Goal: find the biaxial strain in the (0001) plane at which Co3IrSi4 (R3) has a volume per atom of 11.307 Å³, give or take 0.020 Å³. Method: PBE in GPAW. The settings we could run are -3, -2, -1 and 0 %. Nothing in between was computed.

At 0 % the result is 11.692 Å³. The value so far is too high. Since stretching a crystal usually gives it more volume, the next run goes to -1 %, which gives 11.554 Å³.

A linear estimate gives about -2.8 %. The closest available setting is -3 %, with 11.301 Å³. That meets the target of 11.307 Å³ within the tolerance. The search is finished.

Here are all the runs described above, in the order they were made.

\begin{tabular}{lr}
\hline
strain (\%) & volume per atom (Å³) \\
\hline
0 & 11.692 \\
-1 & 11.554 \\
-3 & 11.301 \\
\hline
\end{tabular}